# Thickness of a film with (110) faces as a means of fixing the ionisation energy of Rb2Se (antifluorite)

The question is at which thickness of a film with (110) faces the ionisation energy of Rb2Se (antifluorite) comes to 3.437 eV to within 0.010 eV. It is answered by calculations with r2SCAN+D3(BJ)-ATM in the unnamed plane-wave code. No setting other than 5.7, 11.5, 17.2 and 23 Å can be used in the runs.

The first run is made at 5.7 Å and gives 3.236 eV. Since the result at the extreme setting was already too low, the search continues on the one remaining side with 11.5 Å, which gives 3.440 eV. That lies within the tolerance, and no further runs are needed.